At which strain along [111] under uniaxial stress does the density of GaSb (zinc blende) reach 5.27 g/cm³, within 0.01 g/cm³? To answer this, calculations with PBE in GPAW are run at several settings. The calculations, however, can only be carried out at 0, +1, +2 and +3 %, and at no other settings.

At 0 %, the initial run gives a value of 5.31 g/cm³. The result up to this point is too high. It is known that stretching a crystal usually lowers its density, so the setting has to be shifted accordingly, and with +2 % the calculation gives 5.24 g/cm³.

A linear estimate from the last two runs places the target at roughly +1.1 %, so the next run is at the nearest available setting, +1 %. It gives 5.28 g/cm³. This meets the target of 5.27 g/cm³ within the tolerance, and so the search is finished.